The share of Co replaced by In at which the lattice parameter a of NaCoO2 (R-3m) comes to 3.123 Å, within 0.020 Å, is sought. Calculations were performed with LDA in CP2K. No settings other than 0, 33.3, 66.7 and 100 % were considered in the calculations.

The value obtained in the first run, at 33.3 %, is 2.979 Å. This is too low, and the direction cannot be told from one run, so a second run is made at 66.7 %, giving 3.111 Å. The target 3.123 Å is thereby reached within the tolerance, and no further runs were made.